Target: a lattice parameter c of 14.3348 Å for MnSnO3 (R-3), give or take 0.0300 Å. The setting to find is the pressure. Calculations are done with PBEsol in VASP 6.6.1. The available settings are 0, 2.5, 5 and 7.5 GPa. There are no runs at any other setting.

At 7.5 GPa, the result is 14.0310 Å.

Current value: too low. The physics says that pressure usually shortens the lattice parameters, so the next setting is 5 GPa, and it yields 14.1528 Å.

Closer, but not there yet. Further in the same direction, at 0 GPa, we get 14.4013 Å.

Draw a straight line through the last two points: it hits the target near 1.3 GPa. We take 2.5 GPa, the closest setting, and get 14.2749 Å.

The search ends without a match. The target of 14.3348 Å falls between the results for 0 GPa and 2.5 GPa, which are neighbours, but both miss the tolerance. 2.5 GPa comes closest with 14.2749 Å. Interpolating linearly gives about 1.3 GPa for the target.